Selecting one of the films that contain nitrogen by its ionisation energy

The ionisation energy of 11 films that contain nitrogen is not yet known. One with 3.88 eV, within 0.10 eV, is wanted. They are calculated one at a time with PBE in VASP 6.6.1. For each candidate, the band gap is already known from earlier calculations. The values follow.

```
candidate           crystal structure                    film  band gap (eV)
Sc2Al3N5(11-20)                     –  8 Å, Sc at the surface          1.919
Ga3AsPN(11-20)                   P3m1                   7.5 Å          0.969
YScN2(110)                     P4/mmm                   7.1 Å          0.171
MgTiN2(001)                      Pnma                  10.7 Å          1.223
CaHfPN(11-20)                     R3m                   7.0 Å          0.915
GaInAsN(11-20)                    R3m                   5.6 Å          0.161
Lu2Sc4Al3N9(10-10)                  –  8 Å, Lu at the surface          0.490
TaNO(001)                      P2_1/c                  10.3 Å          1.859
Sc5InN6(100)                     C2/m                  14.4 Å          0.186
NaGeN(11-20)                   P6_3mc                   7.8 Å          0.786
Al5InN6(10-10)                   P31m                   4.8 Å          1.656
```

The candidates are films that contain nitrogen. In earlier results for such crystals, a larger band gap mostly went with a higher ionisation energy. This rule guides the search.

The search starts with Sc5InN6(100). The result is 3.47 eV. This is below the target. A candidate with a larger band gap is needed, and NaGeN(11-20) (0.786 eV) is chosen. It gives 3.03 eV. The rule of thumb fails for NaGeN(11-20), since the result moved away from the target. More than the band gap plays a role. The search goes on. As the value is too low, the search moved to a larger band gap, taking Ga3AsPN(11-20) (0.969 eV). The outcome was 5.27 eV. A straight line through the last two results reaches the target at a band gap near 0.855 eV. The closest candidate still left is CaHfPN(11-20) (0.915 eV), which gives 3.83 eV. This crystal is the one sought. No further candidates need checking.